### Matching a wanted effective hole mass within crystals that contain caesium

This section describes a search over 10 crystals that contain caesium. The target is an effective hole mass of 0.90 mₑ, with a tolerance of 0.09 mₑ, and each effective hole mass is computed with PBEsol in Quantum ESPRESSO, one candidate at a time.

For each candidate, the band gap from earlier calculations is listed here.

| candidate | band gap (eV) |
|---|---|
| CsPbHCO3 (P-6m2) | 1.08 |
| Cs2SeCl6 (Fm-3m) | 2.59 |
| CsGeI3 (R3m) | 0.70 |
| Cs2TeCl6 (Fm-3m) | 2.57 |
| CsCuCl3 (C222_1) | 0.38 |
| CsAlSiO4 (Pnc2) | 3.82 |
| Cs2SnPbI6 (P4/mmm) | 0.58 |
| CsH (rock salt) | 2.05 |
| CsKHCl (P4mm) | 2.87 |
| CsKSn2P2 (P3m1) | 0.67 |

In crystals that contain caesium, as earlier results show, the effective hole mass is mostly larger when the band gap is larger. This served as our guide in the search. Our first candidate, Cs2TeCl6, gives an effective hole mass of 2.07 mₑ. Too high, so we move to a smaller band gap. The candidate CsPbHCO3 has 1.08 eV and gives 0.16 mₑ. A linear estimate from the last two results gives a band gap of about 1.66 eV. The closest remaining candidate is CsH, at 2.05 eV. It gives 0.62 mₑ. It is worth recording how this search ended. The runs completed so far, read alongside the search rule, indicate that the crystal we are looking for should have a band gap between 2.05 eV and 2.57 eV. None of the remaining candidates lies in that window, so the search closes without a result. Of the crystals computed, CsH came closest, with 0.62 mₑ.